### The density of crystals of the Cu3Au type and the search for a target value

In this section I try to find which of 12 crystals of the Cu3Au type has a density of 9.66 g/cm³ to within 0.50 g/cm³, calculating the density of one candidate after another with PBE in GPAW.

Each candidate is listed below together with its mean atomic mass, which was known in advance.

| candidate | mean atomic mass (u) |
|---|---|
| Mg3Pd | 44.83 |
| Cu3Rh | 73.39 |
| ScPt3 | 157.55 |
| Sc3In | 62.42 |
| Pd3Ge | 97.97 |
| CaTl3 | 163.30 |
| AgIr3 | 171.13 |
| Ti3Nb | 59.13 |
| YTl3 | 175.51 |
| Mg3In | 46.93 |
| Fe3Pd | 68.49 |
| Li3Cu | 21.09 |

The choice of candidates was guided by earlier results for crystals of the Cu3Au type, which show that those with a higher mean atomic mass mostly have a higher density as well.

Starting with Mg3In, the density comes out as 3.43 g/cm³.

This is too low, so the next candidate should have a higher mean atomic mass: Pd3Ge, with a mean atomic mass of 97.97 u, which gives 10.71 g/cm³.

Drawing a straight line through the last two results, the target would be reached at a mean atomic mass of about 90.61 u, so the nearest remaining candidate, Cu3Rh (73.39 u), was calculated next and gives 9.59 g/cm³.

This meets the target of 9.66 g/cm³ within the tolerance, so the search ends with this crystal after three runs.